This search asks at which pressure ZnAu (CsCl type) reaches a maximum zone-centre phonon frequency without LO shift of 165 cm⁻¹, within 3 cm⁻¹. The unnamed code with r2SCAN supplies the values. The available runs use 0, 5, 10 and 20 GPa, and nothing lies in between.

We start at 0 GPa and obtain 136 cm⁻¹.

The search starts at the end of the available range, but the value there is too low. As a result, every remaining candidate lies on one side, and 10 GPa comes next. It yields 165 cm⁻¹.

With 165 cm⁻¹ at 10 GPa, the result lies close enough to 165 cm⁻¹, and the search ends after two runs.